## Adjusting share of Ge replaced by Sn to reach a target band gap in SiGe3O8 (P2/m)

For SiGe3O8 (P2/m), the share of Ge replaced by Sn is varied until the band gap comes to 2.88 eV within 0.02 eV, with each run calculated by HSE06@PBE in GPAW 26.7.0. All structures come from an earlier relaxation with PBE. For now, the runs are limited to the settings 0, 33.3, 66.7 and 100 %.

Starting at 33.3 %, the calculation gives 3.21 eV. As the value is above the target and the direction is not yet known, a run at 66.7 % follows. The result is 2.94 eV.

Going further in the same direction, the run at 100 % gives 2.89 eV. This lies within the tolerance, so the search ends here.